The target is a volume per atom of 28.523 Å³ for InAs (wurtzite), with a tolerance of 0.100 Å³. The biaxial strain in the (0001) plane is varied, and each setting is calculated with PBE in CP2K. Only the values -4.5, -3, -1.5 and 0 % can be sampled in the calculations.

At 0 %, the first run gives 29.843 Å³.

The value so far is too high. We know that stretching a crystal usually gives it more volume. The next run therefore used −3 %. It gave 28.533 Å³.

The result is within the tolerance, so the search stops. In total we made two runs.